The question is at which biaxial strain in the (0001) plane the mean nearest-neighbour distance of CdHgTeSe (P3m1) reaches 2.7175 Å, within 0.0010 Å. Calculations with PBE in VASP 6.6.1 answer it. Only the settings -3, -2, -1 and 0 % are available for runs.

The search starts at 0 %. The result is 2.7425 Å. The last result was too high. It follows from physics that stretching a crystal usually moves its atoms apart. The search accordingly proceeds to -2 %. The run gives 2.7255 Å. The last two results define a straight line. It meets the target near -2.9 %. The next run is at -3 %, the nearest available setting, and gives 2.7173 Å. This matches the target of 2.7175 Å closely enough. The search ends.